Task: find the share of Ge replaced by C at which the Young's modulus of Ge (diamond) reaches 81.52 GPa, within 50.00 GPa. Each trial is a PET-OMAD-S calculation in UPET 0.3.1. The settings that can be run are 0, 37.5, 50, 87.5 and 100 %, and nothing in between.

We start at 37.5 % and obtain 215.70 GPa. Next, to find out which way to move from a value that is too high, we run at 0 %: 97.98 GPa. Since this is within the tolerance, no further runs are needed. In total the search took two runs.